At what thickness of a film with (10-11) faces does ZrB2 (P6/mmm) have a surface energy of 2.238 J/m², within 0.002 J/m²? SevenNet-0 runs in SevenNet are used to find out. Runs are possible only at 6.5, 8.6, 10.8 and 12.9 Å.

At 8.6 Å, the first result is 2.245 J/m². The value exceeds the target. To find the direction, a second run is made at 12.9 Å. Result: 2.237 J/m². Close enough to 2.238 J/m². The search stops after two runs.